We want a crystal with a formation energy of −1.118 eV/atom, give or take 0.050 eV/atom, from a set of 11 crystals of three elements. Each candidate gets its own PBEsol calculation in SIESTA.

The mean atomic mass of every candidate is already known and listed below.

```json
[
  {"candidate": "ZrAl2Sn", "structure": "Pmm2", "mean atomic mass (u)": 66.0},
  {"candidate": "Al2NiCu", "structure": "P4/mmm", "mean atomic mass (u)": 44.1},
  {"candidate": "TiCdBi2", "structure": "R3m", "mean atomic mass (u)": 144.6},
  {"candidate": "CoCuSn2", "structure": "P-3m1", "mean atomic mass (u)": 90.0},
  {"candidate": "Ge7Pb3C2", "structure": "Cm", "mean atomic mass (u)": 96.2},
  {"candidate": "TaNb2P3", "structure": "Cm", "mean atomic mass (u)": 76.6},
  {"candidate": "NiAg5Sn2", "structure": "Pmm2", "mean atomic mass (u)": 104.4},
  {"candidate": "ZnNi3O4", "structure": "Pm-3m", "mean atomic mass (u)": 38.2},
  {"candidate": "Ga5P3N2", "structure": "Imm2", "mean atomic mass (u)": 47.0},
  {"candidate": "YBiO4", "structure": "C2/c", "mean atomic mass (u)": 60.3},
  {"candidate": "SrMnSi", "structure": "P4/nmm", "mean atomic mass (u)": 56.9}
]
```

For crystals of three elements, the mean atomic mass and the formation energy have mostly risen together in earlier results. So we pick candidates with that in mind.

The search opens with YBiO4, whose formation energy is −2.094 eV/atom. The result is too low. We move to NiAg5Sn2, whose mean atomic mass is higher at 104.4 u, and get 0.018 eV/atom. Drawing a straight line through the last two results, the target should lie near a mean atomic mass of 80.7 u. The closest remaining candidate is TaNb2P3 (76.6 u), which gave −1.084 eV/atom. That matches −1.118 eV/atom within the tolerance, so this is our crystal.